Search among crystals of space group I-42d for a target band gap

Search over 8 crystals of space group I-42d for a band gap of 0.97 eV, to within 0.09 eV. Calculations: LDA in FLEUR, one crystal at a time. Before these runs the structures were relaxed with a different method, PBEsol. The mean atomic mass of each candidate is already known:

```json
[
  {"candidate": "GeS2", "mean atomic mass (u)": 46},
  {"candidate": "MgSiSb2", "mean atomic mass (u)": 74},
  {"candidate": "AlAgSe2", "mean atomic mass (u)": 73},
  {"candidate": "SnS2", "mean atomic mass (u)": 61},
  {"candidate": "SnTe2", "mean atomic mass (u)": 125},
  {"candidate": "GeSnSb2", "mean atomic mass (u)": 109},
  {"candidate": "LiInTe2", "mean atomic mass (u)": 94},
  {"candidate": "SiS2", "mean atomic mass (u)": 31}
]
```

Within crystals of space group I-42d, earlier results suggest that a higher mean atomic mass mostly means a smaller band gap. Candidates picked with that in mind. For MgSiSb2, taken first, the calculated band gap is 0.85 eV. Since the last result is too low, tried AlAgSe2 (a lower mean atomic mass, 73 u) and got 0.95 eV. Match found: this is the crystal that was looked for. Search closed.